## Formation energy across crystals of space group P2_1 that contain oxygen: search for a target value

This search goes through 14 crystals of space group P2_1 that contain oxygen, calculating the formation energy of each in turn with SevenNet-l3i5 in SevenNet 0.13.0, until one reaches -1.734 eV/atom within 0.090 eV/atom.

The mean nearest-neighbour distance of each candidate is known from earlier calculations, as listed below.

```
candidate  mean nearest-neighbour distance (Å)
ZrTiO4                                  2.0019
SiGeO4                                  1.6713
AlPO4                                   1.5678
ScNbO4                                  2.0320
YTaO4                                   2.0465
SiGeP2O                                 1.9274
ZrHf3O8                                 2.1097
SiGeN2O                                 1.7057
ZrHfO4                                  2.0987
NbAlO4                                  1.9246
HfTiO4                                  1.9982
LuNbO4                                  2.0387
HfSi2SnO8                               1.6863
TiSiN2O                                 1.7206
```

Guiding the choice is a trend from earlier results for crystals of space group P2_1 that contain oxygen: those with a larger mean nearest-neighbour distance mostly have a lower formation energy. A first calculation, for ZrHfO4, returns -3.450 eV/atom. Too low. Turning to a smaller mean nearest-neighbour distance, the next candidate is TiSiN2O (1.7206 Å), which gives -1.751 eV/atom. That matches the target of -1.734 eV/atom, so this is the crystal the search was looking for. Total: two runs.